Which of 9 crystals of space group P-6m2 that contain cobalt has a maximum atomic spin moment of 2.57 μB, within 0.05 μB? To find out, I calculated the maximum atomic spin moment for one candidate at a time. I used WC in Quantum ESPRESSO. The structures used here come from an earlier relaxation with PBE.

The table below lists the density of states near the Fermi level of each candidate. These values come from earlier calculations.

```
candidate  DOS within 0.2 eV of the Fermi level (states/eV per atom)
CoCuAg2                                                         0.79
V6CoCu                                                          1.53
Co3Pd                                                           1.03
Ti6CoCu                                                         1.38
Co3Ru                                                           1.19
AlCo3                                                           0.78
Cr6CoCu                                                         1.51
FeCo3                                                           0.98
MnCo3                                                           1.34
```

Earlier results for crystals of space group P-6m2 that contain cobalt show a trend. Those with a higher density of states near the Fermi level mostly have a smaller maximum atomic spin moment. We use this to guide the choice. For the first run, I chose Co3Ru. Its calculated maximum atomic spin moment is 1.77 μB. The result falls short of the target. The next crystal needs a lower density of states near the Fermi level. FeCo3 fits this with 0.98 states/eV per atom. Its result is 2.56 μB. The target of 2.57 μB is met within the tolerance. The search over crystals took two runs.